Using PBEsol in VASP, we search for the biaxial strain in the (001) plane at which LaYAl2O6 (I-42m) has a minimum direct gap of 3.669 eV, to within 0.010 eV. Calculations are available only at 0, +0.8, +1.6 and +2.4 %.

The first run, at +1.6 %, gives 3.741 eV. The value is too high. One run cannot indicate the direction, so we add a second run at +0.8 %, which gives 3.676 eV. This value falls within the tolerance, and no further runs are needed.